**Finding the pressure that gives Ge2SnAs (Pmm2) the wanted lattice parameter b**

Task: find the pressure at which the lattice parameter b of Ge2SnAs (Pmm2) reaches 5.2766 Å, within 0.0070 Å. We answer this with LDA calculations in CP2K. You can run the calculation at 0, 2, 4 and 8 GPa, but at no other setting.

We start at 4 GPa. The result is 5.2403 Å. So far the result is too low. We use a known fact here: pressure usually shortens the lattice parameters. This points to 2 GPa, which gives 5.2741 Å. This is within the tolerance, so the search ends.